## Choosing the pressure for a desired volume per atom in Ta (bcc)

At which pressure does the volume per atom of Ta (bcc) come to 17.17 Å³, within 0.07 Å³? This is determined here with ADP calculations carried out in LAMMPS. The calculations are possible at the settings 0, 5, 10 and 20 GPa and at no others.

The first calculation, at 0 GPa, gives 18.03 Å³. Pressure lowers the volume per atom, as is known from physics. With the current value too high, this fixes the side on which the next setting lies, and 10 GPa was therefore run. Its result was 17.21 Å³. The value now agrees with the target of 17.17 Å³ within the tolerance, and the search is complete after two runs.